## Screening films with (001) faces that contain silicon for a target work function

The workflow calculates the work function of 12 films with (001) faces that contain silicon, one at a time. It stops when a result lies within 0.1 eV of 2.8 eV. The calculations use PBEsol in Quantum ESPRESSO.

Earlier calculations provide the starting data. The table lists the mean nearest-neighbour distance for each candidate.

```
candidate         crystal structure                     film  mean nearest-neighbour distance (Å)
ScSi(001)                      Cmcm                    5.5 Å                                 2.58
PtSi(001)                      Pnma                    8.9 Å                                 2.40
WMo2Si2Ge4(001)                C2/m                    6.2 Å                                 2.58
TiPdSi2(001)                 P2_1/m                   13.7 Å                                 2.42
TiSi2(001)                     Cmcm                    8.9 Å                                 2.46
Nb3W3Si8As4(001)                  –  12 Å, As at the surface                                 2.61
HfTa2Si6(001)                  C222                   13.3 Å                                 2.58
CaSi(001)                      Cmcm                    3.9 Å                                 2.65
NbV2Si6(001)                   C222                   19.2 Å                                 2.48
TiSi(001)                      Pnma                    7.4 Å                                 2.44
SrSi2(001)                   P4_332                    4.9 Å                                 2.60
LaNiSi2(001)                   Cmcm                    6.1 Å                                 2.51
```

The choice of candidates is guided by earlier results for films with (001) faces that contain silicon. In these, the work function is mostly smaller when the mean nearest-neighbour distance is larger.

1. The search begins with TiSi2(001), which gives a work function of 4.5 eV.
2. Since the value is too high, the next crystal needs a larger mean nearest-neighbour distance. Nb3W3Si8As4(001) has a mean nearest-neighbour distance of 2.61 Å. Its calculated value is 4.8 eV.
3. Nb3W3Si8As4(001) breaks the expected tendency. Its result is further from the target than before. The mean nearest-neighbour distance is therefore not the only factor. Since the value is too high, the next crystal needs a larger mean nearest-neighbour distance. CaSi(001) has a mean nearest-neighbour distance of 2.65 Å. Its calculated value is 2.8 eV.

The sought crystal has been found. No further candidates are checked.